Among 13 crystals of space group R3m that contain carbon, one with a Young's modulus of 151.04 GPa, within 10.00 GPa, is sought. Candidates are calculated one at a time with PET-OMat-S in UPET.

The table lists the formation energy of each candidate, as obtained in earlier calculations.

```
candidate	formation energy (eV/atom)
TaSi6C7	-0.1547
HfTi3WC5	-0.7206
Ta2Si3C5	-0.0533
GeSn2C	0.6357
HfNbSiC	-0.5827
HfSiC2	-0.0264
ZrNbSiC	-0.5783
SiGe3C	0.4576
HfTi3CN3	-1.5638
HfTaNb2C4	-0.6955
TiNbSiC	-0.5898
HfMoCN	-0.8021
WSi4C5	-0.0333
```

In earlier results for crystals of space group R3m that contain carbon, the Young's modulus is mostly lower where the formation energy is higher. Candidates are chosen accordingly.

Starting with WSi4C5 gives 327.00 GPa.

Too high, hence a higher formation energy. GeSn2C, at 0.6357 eV/atom, gives 77.33 GPa.

By a straight line through the last two results, the target lies at a formation energy of about 0.4382 eV/atom. SiGe3C (0.4576 eV/atom) is nearest and yields 129.43 GPa.

This is too low, so a crystal with a lower formation energy comes next: HfSiC2, with −0.0264 eV/atom. It gives 146.10 GPa.

With the result inside the tolerance of the target, this crystal is the one sought. The search took four runs.